A crystal with a chosen formation energy from among crystals with the spinel structure that contain sulfur

This search covers 9 crystals with the spinel structure that contain sulfur and targets a formation energy of -0.75 eV/atom within 0.05 eV/atom. The formation energy is calculated for each candidate in turn, with SevenNet-0 in SevenNet. We start from the volume per atom of the candidates, as found in earlier calculations.

```json
[
  {"candidate": "Co2CuS4", "volume per atom (Å³)": 15.2},
  {"candidate": "ZnIn2S4", "volume per atom (Å³)": 22.2},
  {"candidate": "Ni2CuS4", "volume per atom (Å³)": 15.5},
  {"candidate": "La2CdS4", "volume per atom (Å³)": 29.5},
  {"candidate": "Sc2CdS4", "volume per atom (Å³)": 22.7},
  {"candidate": "In2CdS4", "volume per atom (Å³)": 23.9},
  {"candidate": "Cr2FeS4", "volume per atom (Å³)": 16.9},
  {"candidate": "Y2CdS4", "volume per atom (Å³)": 25.9},
  {"candidate": "ZnCr2S4", "volume per atom (Å³)": 18.1}
]
```

Among crystals with the spinel structure that contain sulfur, a larger volume per atom has mostly gone with a lower formation energy in earlier results. We use this to pick candidates.

The first result, for Cr2FeS4, is -0.59 eV/atom. The value is above the target. The next candidate should have a larger volume per atom. ZnCr2S4 has 18.1 Å³, and it gives -0.78 eV/atom. The search ends here, since this crystal is the one that matches -0.75 eV/atom.